# On locating a prescribed maximum zone-centre phonon frequency without LO shift among crystals that contain silicon

The aim is to identify, among 8 crystals that contain silicon, one with a maximum zone-centre phonon frequency without LO shift of 349.75 cm⁻¹ within 20.00 cm⁻¹. The candidates are calculated one after the other with GFN1-xTB in tblite 0.8.0. The volume per atom of each candidate is known from earlier calculations and is listed in the table below.

| candidate | volume per atom (Å³) |
|---|---|
| SiGe7 (Pmm2) | 24.0 |
| SiGe3 (R-3m) | 23.7 |
| Si7Sn (R3) | 20.5 |
| Si7Sn (P-4m2) | 23.0 |
| Si5Ge7Sn2 (Imm2) | 24.4 |
| Si7GeSn2 (Imm2) | 24.0 |
| HfSi5N8 (F-43m) | 9.7 |
| Si4PbC5 (R3m) | 12.3 |

Among crystals that contain silicon, earlier results indicate that the maximum zone-centre phonon frequency without LO shift is mostly lower where the volume per atom is larger. The candidates are selected with this in mind.

The calculation is first performed for Si4PbC5, yielding a maximum zone-centre phonon frequency without LO shift of 875.97 cm⁻¹. This result is too high, so a crystal with a larger volume per atom is taken next: Si5Ge7Sn2, with a volume per atom of 24.4 Å³. It gives 349.00 cm⁻¹. The result lies within the tolerance of the target, so this is the crystal that was looked for, and the search is concluded after two runs.